**Determination of the share of La replaced by Y at which KLaTe2 (R-3m) attains a given entropy at 298 K**

At what share of La replaced by Y does the entropy at 298 K of KLaTe2 (R-3m) come to 45.91 J/(K·mol of atoms)? A result within 0.10 J/(K·mol of atoms) is accepted, and each run is made with PBEsol in VASP 6.6.1. Only a limited set of settings is available for the calculations, namely 0, 33.3, 66.7 and 100 %.

The search is begun at 0 %, where 46.77 J/(K·mol of atoms) is found.

At the first setting, which lies at one end of those available, the value is too high. It follows that the next candidate is 66.7 %. This run gives 45.06 J/(K·mol of atoms).

If the last two points are joined by a straight line, the target is met at roughly 34 %. At 33.3 %, the nearest setting that can be used, the result is 45.96 J/(K·mol of atoms).

This value is accepted, as it lies within the tolerance of the target.